# Searching films that contain silicon for a given ionisation energy

The task is to pick, from 16 films that contain silicon, a crystal whose ionisation energy is 4.931 eV, within 0.100 eV. The ionisation energy is computed with PBEsol in VASP 6.6.1, one candidate after another.

The band gap values below come from earlier calculations, one for each candidate.

| candidate | crystal structure | film | band gap (eV) |
|---|---|---|---|
| Si3C(100) | Pmn2_1 | 10.0 Å | 0.44 |
| GaSiO3(11-20) | P-31m | 7.0 Å | 3.22 |
| WSiO4(110) | I4_1md | 4.3 Å | 0.63 |
| Si2GeSn(11-20) | P3m1 | 4.1 Å, H-capped | 2.44 |
| Si2CSO(010) | Cc | 6.2 Å | 3.60 |
| SiS2(110) | I-42d | 11.4 Å | 2.40 |
| SiGe(010) | Cm | 3.9 Å, H-capped | 1.95 |
| Si2Ge2PN3O2(100) | – | 10 Å, P at the surface | 1.92 |
| HfSiO4(110) | F-43m | 11.7 Å | 0.93 |
| SiGe2(11-20) | P3m1 | 7.9 Å, H-capped | 1.15 |
| ZrSiSeO3(110) | – | 9 Å, Se at the surface | 1.25 |
| TiSiC2(11-20) | R3m | 7.9 Å | 0.67 |
| Si3Sn(11-20) | P3m1 | 4.0 Å, H-capped | 2.67 |
| Si5Ge2C3(100) | C2 | 15.3 Å | 0.38 |
| SrCaSi(001) | Pnma | 18.0 Å | 0.31 |
| ZrSiC2(11-20) | P6_3mc | 8.2 Å | 0.89 |

Earlier results for films that contain silicon suggest that a larger band gap usually goes with a higher ionisation energy, and we use that to guide the choice.

The first candidate is Si2CSO(010), with an ionisation energy of 6.472 eV.

Since the result is too high, I moved to a crystal with a smaller band gap, namely SiS2(110) (2.40 eV), which gives 6.724 eV.

Against the trend, SiS2(110) ends up further from the target. That means the band gap does not account for everything. Since the result is too high, I moved to a crystal with a smaller band gap, namely TiSiC2(11-20) (0.67 eV), which gives 4.303 eV.

The linear estimate from the last two results is a band gap of roughly 1.12 eV. SiGe2(11-20), with 1.15 eV, is the closest of those left, and its result is 4.508 eV.

Fitting a straight line to the last two results suggests a band gap of about 2.14 eV. Among the remaining candidates, SiGe(010) (1.95 eV) is nearest, and it gives 4.977 eV.

With this result the crystal counts as a match for 4.931 eV, and no further candidates need to be checked.